The band gap of MgCd2Se3 (P3m1) as a function of share of Cd replaced by Zn: locating the target

We want the share of Cd replaced by Zn at which the band gap of MgCd2Se3 (P3m1) comes to 1.816 eV, give or take 0.030 eV, and we are finding it with HSE06@PBE in GPAW. The crystal structures were relaxed beforehand with r2SCAN. We can carry out the calculations at 0, 33.3, 66.7, 83.3 and 100 %, and at no other settings.

Starting from 83.3 %, we get 2.367 eV. That is too high, and one run doesn't tell us which way to go, so we tried 66.7 % next. It gives 2.271 eV.

Right direction, not far enough yet. Going on to 33.3 %, we get 2.040 eV. From the last two points, a straight line hits the target at roughly 1 %. The closest setting on offer is 0 %, with a result of 1.834 eV. This meets the target of 1.816 eV within the tolerance, and the search is finished.